Choosing among crystals that contain silicon by maximum lasting d-shell moment

Among 15 crystals that contain silicon, which one has a maximum lasting d-shell moment of 1.412 μB, to within 0.100 μB? Each candidate is calculated in turn with PBEsol+DMFT, using w2dynamics. Structural relaxation was done beforehand, with PBEsol. The DMFT results are for the paramagnetic state at 600 K.

Earlier calculations have already provided the maximum instantaneous d-shell moment for all the candidates, which are listed here.

```
candidate    structure  max. instantaneous moment of a d shell (μB)
MnAl2Si       P6_3/mmc                                         1.82
Mn3Fe6SiGe2       Immm                                         3.09
MgCo2Si        Heusler                                         1.31
Zn2CdCo6Si3       Cmmm                                         1.32
VSi2              Fddd                                         1.83
Mn5CoSi6          Immm                                         2.17
NbSi3O8           Cmmm                                         1.47
Fe2Si            P-3m1                                         2.57
ZnFe2Co4Si      P4/mmm                                         2.74
Fe6Si2B          P-62m                                         2.09
CaCoNiSi2        I-4m2                                         1.37
Li2CdCo6Si3       Cmmm                                         1.33
Ti2SiGe         Pmc2_1                                         1.64
LiCo2Si        Heusler                                         1.33
CdCo6Hg2Si3       Cmmm                                         1.34
```

In earlier results for crystals that contain silicon, crystals with a larger maximum instantaneous d-shell moment have usually had a larger maximum lasting d-shell moment. The search makes use of this trend. For Li2CdCo6Si3, the first candidate, the calculated maximum lasting d-shell moment is 0.162 μB. Since the value is too low, we try Fe6Si2B, whose maximum instantaneous d-shell moment is larger at 2.09 μB. The result is 1.417 μB. The target of 1.412 μB is met within the tolerance, so this is the crystal we wanted.